**Finding a crystal with a chosen formation energy among crystals that contain iridium**

Among 11 crystals that contain iridium, one with a formation energy of -0.20 eV/atom is sought. The tolerance is 0.02 eV/atom. Calculations run one by one with CP2K and PBE. Earlier calculations provide the volume per atom for all candidates. The table gives them.

\begin{tabular}{lrr}
\hline
candidate & structure & volume per atom (Å³) \\
\hline
CoIr2Si6 & P-3m1 & 14.7 \\
AuIrGe2 & Pmn2\_1 & 17.4 \\
RhIr2 & CdI2 type & 14.3 \\
NiIrGe2 & Pmn2\_1 & 15.1 \\
TaAgIrMo & Pmm2 & 16.1 \\
Ni2IrRuSi4 & Pm & 13.2 \\
IrTeSe & Cm & 22.6 \\
Al9NiAgIr & P4mm & 15.2 \\
Co2IrRuSi8 & R3m & 14.1 \\
Al3RhIr2 & P4/mmm & 13.6 \\
CoPdIr2Si8 & R-3m & 15.1 \\
\hline
\end{tabular}

For crystals that contain iridium, the volume per atom and the formation energy tend to rise together. A larger volume per atom usually means a higher formation energy. The search uses this pattern.

1. Candidate one is Co2IrRuSi8. The calculated value is -0.34 eV/atom.
2. The value is too low. The search moves to a larger volume per atom. For Al9NiAgIr, with 15.2 Å³, the result is -0.19 eV/atom.

This is the crystal sought. The search stops after two runs.